## Screening of crystals of space group Cc for a target band gap

To identify a crystal with a band gap of 1.1 eV (tolerance 0.1 eV) among 10 crystals of space group Cc, candidates were calculated sequentially with LDA in CP2K. All calculations used geometries relaxed beforehand with PBEsol. The mean atomic mass of each candidate is already known and is listed below.

| candidate | mean atomic mass (u) |
|---|---|
| Ga3AsP2 | 57.7 |
| SiGeAs2O | 53.3 |
| ScInO3 | 41.6 |
| Sc2Al2GaSb5 | 82.2 |
| AlGaInN3 | 42.3 |
| Cu2GeSe3 | 72.8 |
| TiSiN2O | 24.0 |
| Si5GeN8 | 23.2 |
| GaCuSeS | 61.1 |
| AlGa2P3 | 43.2 |

Among crystals of space group Cc, a higher mean atomic mass has mostly been found together with a smaller band gap in earlier results. This trend is used to select candidates.

The search starts with Cu2GeSe3, which gives 0.0 eV. Since the value is below the target, Ga3AsP2 is chosen next for its lower mean atomic mass of 57.7 u. It yields 1.1 eV. The result matches the target, which identifies this crystal as the one sought and ends the search.